Finding the pressure that gives Si3Ge (R3m) a target volume per atom

Using PET-OMAD-S as run in UPET, calculations are performed for Si3Ge (R3m) at several values of the pressure until its volume per atom lies within 0.040 Å³ of 20.368 Å³. It should be kept in mind that the runs are restricted to the settings 0, 1, 2, 3 and 4 GPa.

At 4 GPa, the first run gives a value of 19.714 Å³.
Pressure lowers the volume per atom, as is known from physics. With the current value too low, this fixes the side on which the next setting lies, and 3 GPa was therefore run. Its result was 19.915 Å³.
A linear estimate from the last two points puts the target at roughly 0.7 GPa. The next run is therefore made at 1 GPa, the nearest available setting, and gives 20.357 Å³.
With this result the target of 20.368 Å³ is met within the tolerance, and the search ends.